Target: a transverse speed of sound of 2.26 km/s, within 0.09 km/s, among 17 crystals that contain aluminium. Each candidate is calculated in turn with MACE-MPA-0 in MACE. The table lists the mean nearest-neighbour distance of the candidates, taken from earlier calculations.

| candidate | mean nearest-neighbour distance (Å) |
|---|---|
| AlRu2W (Heusler) | 2.64 |
| Al6InSb5P2 (R3m) | 2.57 |
| Al3NiCu2 (P-3m1) | 2.52 |
| Al12Ag3Au (Im-3m) | 2.86 |
| Al2CuAg (P4/mmm) | 2.66 |
| Al2GaAs3 (Cm) | 2.48 |
| AlCo2Rh (Pmmm) | 2.52 |
| ScAlGa6In4N12 (Cm) | 1.99 |
| AlNiRu (P3m1) | 2.50 |
| ScAl4Ga3N8 (Cm) | 1.92 |
| AlTe (rock salt) | 2.94 |
| AlWN2 (P3m1) | 1.90 |
| Al6Ni3Ag (P-3m1) | 2.49 |
| LaTiAl2O6 (P-3m1) | 1.94 |
| LaTiAlPbO6 (P4_2/mmc) | 2.10 |
| YAl6InO12 (P1) | 1.84 |
| Al3GaInAs2P3 (Pm) | 2.43 |

The choice is guided by earlier results for crystals that contain aluminium: where the mean nearest-neighbour distance is larger, the transverse speed of sound is mostly lower.

The first candidate is Al6Ni3Ag, with a transverse speed of sound of 3.74 km/s. The value is above the target. A candidate with a larger mean nearest-neighbour distance, AlTe at 2.94 Å, gives 2.20 km/s. With the target of 2.26 km/s met within tolerance, this crystal ends the search. In total, two runs were made.